The aim is to find the biaxial strain in the (0001) plane at which the in-plane stress of NaCNO (R3m) reaches -0.34 GPa, within 0.06 GPa. This is determined with PBEsol calculations in VASP. Runs are available at -1.5, -0.75, +0.75 and +1.5 % and at no intermediate or further settings.

The first calculation is done at -1.5 % and gives -0.62 GPa.

It is known that more stretching needs more tensile stress. With the current value too low, this points to +0.75 % as the next setting. The run gave 0.28 GPa.

A linear estimate based on the last two runs gives -0.80 %. This is rounded to the nearest available setting, -0.75 %, which gives -0.30 GPa.

The target is reached at -0.75 %, where the value is -0.30 GPa.

The runs described above are listed in the following table in order of execution.

```
strain (%)  in-plane stress (GPa)
-1.5                        -0.62
0.75                         0.28
-0.75                       -0.30
```